Which strain along [111] under uniaxial stress gives AlN (zinc blende) a mean nearest-neighbour distance of 1.9072 Å, to within 0.0004 Å? PBE runs in Quantum ESPRESSO 7.5 settle this. Only the settings -0.75, 0, +0.75 and +1.5 % are available for runs.

Starting at 0 %, the result is 1.9064 Å.

+0.75 % is chosen next, because the value is too low and stretching a crystal usually moves its atoms apart. It gives 1.9082 Å.

No setting meets the target. 0 % and +0.75 % are neighbours whose results bracket 1.9072 Å, but neither lies within the tolerance. The closer is 0 %, with 1.9064 Å. A straight line between the two reaches 1.9072 Å at about +0.33 %.